**Screening crystals of four elements for a given formation energy**

To find which of 13 crystals of four elements has a formation energy of -0.429 eV/atom within 0.090 eV/atom, I calculated the candidates one by one with PBEsol in the unnamed code. Each candidate's volume per atom was already available from earlier calculations. I list them here.

| candidate | structure | volume per atom (Å³) |
|---|---|---|
| YGaIn2O6 | P-6m2 | 13.1 |
| TaPb2BiO6 | Pmm2 | 16.7 |
| NbW2CN2 | Amm2 | 10.4 |
| BaSn2PbO6 | P4/mmm | 13.8 |
| Al6AsPN4 | P3m1 | 13.5 |
| Sr2NbSbO6 | Pmm2 | 16.7 |
| Ga3InSb2As2 | Cm | 26.9 |
| Ca2VMnO6 | P4/mmm | 10.5 |
| ZrPbBi2O6 | Pmm2 | 17.2 |
| Li2La2GaIn11 | Fmm2 | 23.7 |
| LiAlFe4Se8 | F-43m | 18.2 |
| Li4NbCu3O8 | C2/m | 9.4 |
| Al2GaInTe4 | I222 | 27.4 |

Among crystals of four elements, a larger volume per atom has mostly gone with a higher formation energy in earlier results, and I chose candidates accordingly.

For the first candidate, TaPb2BiO6, the calculation gives -1.710 eV/atom.

The value is below the target. Moving to a larger volume per atom, I calculated Li2La2GaIn11, whose volume per atom is 23.7 Å³, and found -0.317 eV/atom.

To bring the result down, I turned to LiAlFe4Se8, which has a smaller volume per atom of 18.2 Å³. Its result is -0.407 eV/atom.

With this result, the crystal meets the target value -0.429 eV/atom, and no further candidates were needed.